For Fe2Ni (I4/mmm), we look for the biaxial strain in the (001) plane at which the volume per atom equals 11.25 Å³ within 0.02 Å³. Each run uses PBE in VASP. The setting must come from the list -1.6, -0.8, 0, +0.8 and +1.6 %, as these are the only values at which a run is possible.

At 0 %, the starting point, the calculation yields 11.45 Å³. The value so far is too high. Since stretching a crystal usually gives it more volume, the next run moves to -0.8 %, which gives 11.34 Å³. Drawing a straight line through the last two results, we expect the target at about -1.45 %. The nearest setting we can use is -1.6 %, which yields 11.24 Å³. The result is close enough to the target of 11.25 Å³, so no further run is needed.